For SiO2 (Fd-3m), the strain along [001] under uniaxial stress is sought at which the uniaxial stress equals -1.92 GPa to within 0.20 GPa. The calculations use PBE in GPAW. The runs are restricted to the settings -2.4, -1.2, +1.2 and +2.4 %. Intermediate values cannot be computed.

At -1.2 %, the first calculation yields -0.92 GPa.

The value obtained is too high. Physically, more stretching needs more tensile stress. The search accordingly proceeds to -2.4 %, with a result of -1.79 GPa.

The result lies within the tolerance of the target value, so the search is complete after two runs.